To find the strain along [11-20] under uniaxial stress giving Se (P3_121) a mean nearest-neighbour distance of 2.4569 Å (tolerance 0.0004 Å), a series of LDA calculations was run in CP2K. Permitted settings for the runs: -2, -1, 0, +1 and +2 %.

The search starts at 0 %, with a result of 2.4606 Å. As the value is too high and one run gives no direction, a second calculation is performed at +1 %, with the result 2.4571 Å. The result is within the tolerance, so no further runs are needed. Total: two runs.